### Finding a wanted mean nearest-neighbour distance among crystals of space group P3m1

This section looks for a mean nearest-neighbour distance of 2.17 Å among 12 crystals of space group P3m1, with a tolerance of 0.03 Å. Calculations use MS2 in VASP and are done one by one. The candidates and their known mean atomic mass are listed here.

| candidate | mean atomic mass (u) |
|---|---|
| TiNbWC3 | 60 |
| YAlO3 | 33 |
| YScO3 | 36 |
| HfNbWC3 | 82 |
| SiGe | 50 |
| ZrNbWC3 | 67 |
| ScInN2 | 47 |
| Si3Ge4C | 48 |
| Cd5HgTe3S3 | 103 |
| Si3SnO8 | 28 |
| Ca2AsBr | 59 |
| Al2GaSb2As | 74 |

Earlier data on crystals of space group P3m1 show a trend. A higher mean atomic mass mostly comes with a larger mean nearest-neighbour distance. We start with ZrNbWC3, which gives 2.23 Å. Too high. Next is TiNbWC3, whose mean atomic mass is lower at 60 u. The result is 2.18 Å. That is within the tolerance, so this crystal is the one sought. The search took two runs.